### Setting the share of Ta replaced by Nb so that TaCr2 (P6_3/mmc) has the required volume per atom

Which share of Ta replaced by Nb gives TaCr2 (P6_3/mmc) a volume per atom of 14.08 Å³, within 0.01 Å³? Runs with MACE-MPA-0 in MACE settle this. Calculations can only be run at the following settings: 0, 25, 50, 75 and 100 %.

The first run, at 25 %, gives 14.00 Å³. The value is below the target. With a single run the direction is unknown, so we try 0 %, which gives 13.95 Å³. A linear estimate from the last two runs puts the target near 65 %. We take the closest setting, 75 %, and obtain 14.08 Å³. This falls within the tolerance, which ends the search.

The following table sets out each run in turn, in the order in which the calculations were made.

```
share replaced (%)  volume per atom (Å³)
25                                 14.00
0                                  13.95
75                                 14.08
```